Finding the right share of Ta replaced by W for a chosen Debye temperature in Ta (bcc)

The aim is to find the share of Ta replaced by W that gives Ta (bcc) a Debye temperature of 345 K, within 6 K. This is worked out with a series of calculations using EAM in LAMMPS. Results can be obtained for 0, 25, 50, 75 and 100 % and nothing in between.

At 50 %, the first calculation comes out at 311 K. That lies below the target. To see which way to go, a second run is made at 25 %, and it gives 281 K. A linear estimate from the last two runs points to about 78 %. The nearest setting we can use is 75 %, and it gives 346 K. So 75 % is the answer, giving 346 K against a target of 345 K. It took three runs in all.